**Selection of crystals that contain phosphorus by mean nearest-neighbour distance**

Among 9 crystals that contain phosphorus, one is sought whose mean nearest-neighbour distance equals 2.28 Å, to within 0.03 Å. Candidates are calculated one after another with PBE, using Quantum ESPRESSO 7.5.

The mean atomic mass of each candidate is already known and is listed in the following table.

```
candidate           mean atomic mass (u)
Al5AsP4 (Imm2)                      33.4
LiPN2 (I-42d)                       16.5
CaGa2P2 (P6_3/mmc)                  48.3
LaP (rock salt)                     84.9
AlGa2P3O12 (C2)                     25.1
MgCuPBr (P4/mmm)                    49.7
Al3Ga2As3P2 (Cm)                    50.7
GaB3P4 (P-43m)                      28.3
Sn3PO4F3 (R3)                       46.2
```

Among crystals that contain phosphorus, previous calculations indicate that a higher mean atomic mass generally accompanies a larger mean nearest-neighbour distance. The search is directed accordingly.

Starting with CaGa2P2, the calculated mean nearest-neighbour distance amounts to 2.54 Å. Because this value is above the target, the next calculation concerns Al5AsP4, whose mean atomic mass is lower, at 33.4 u. It returns 2.39 Å. A straight line through the last two results places the target at a mean atomic mass of about 22.5 u. Among the remaining candidates, AlGa2P3O12 comes nearest, with 25.1 u, and gives 1.59 Å. Joining the last two results by a straight line indicates a mean atomic mass of roughly 32.3 u for the target. The nearest remaining candidate is GaB3P4 (28.3 u), which gives 2.06 Å. Taken together with the guiding rule, the results place the mean atomic mass of the desired crystal between 28.3 u and 33.4 u, in keeping with the target of 2.28 Å. No candidate yet to be examined has a mean atomic mass in this range, and the search therefore concluded without a result. Of the crystals computed, Al5AsP4 came closest, with 2.39 Å.